Which of 13 crystals of space group P3m1 has a minimum direct gap of 3.542 eV, within 0.100 eV? The minimum direct gap is calculated with PBE in Quantum ESPRESSO 7.5 for one candidate at a time. The crystal structures had been relaxed with PBEsol before these calculations. The table below lists the mean atomic mass, already known, for each candidate.

```json
[
  {"candidate": "YAlN2", "mean atomic mass (u)": 36},
  {"candidate": "Mg3Zn2CdO6", "mean atomic mass (u)": 34},
  {"candidate": "AlGa5P6", "mean atomic mass (u)": 47},
  {"candidate": "TiSiC2", "mean atomic mass (u)": 25},
  {"candidate": "Al2GaBN4", "mean atomic mass (u)": 24},
  {"candidate": "Al3SbAsP", "mean atomic mass (u)": 51},
  {"candidate": "YScInN3", "mean atomic mass (u)": 48},
  {"candidate": "ZnHgS2", "mean atomic mass (u)": 83},
  {"candidate": "Al3Sb2As", "mean atomic mass (u)": 67},
  {"candidate": "YGaN2", "mean atomic mass (u)": 47},
  {"candidate": "AlGa2As3", "mean atomic mass (u)": 65},
  {"candidate": "Ba3SrTaNbO9", "mean atomic mass (u)": 61},
  {"candidate": "Sc2GaN3", "mean atomic mass (u)": 34}
]
```

Among crystals of space group P3m1, a higher mean atomic mass has mostly gone with a smaller minimum direct gap in earlier results, and this guides the search.

The first candidate is Al3Sb2As, and its minimum direct gap comes out as 0.427 eV. With the result below the target, Al2GaBN4 is chosen for its lower mean atomic mass of 24 u. It gives 3.553 eV. The crystal thus meets the target within the tolerance, and the search ended.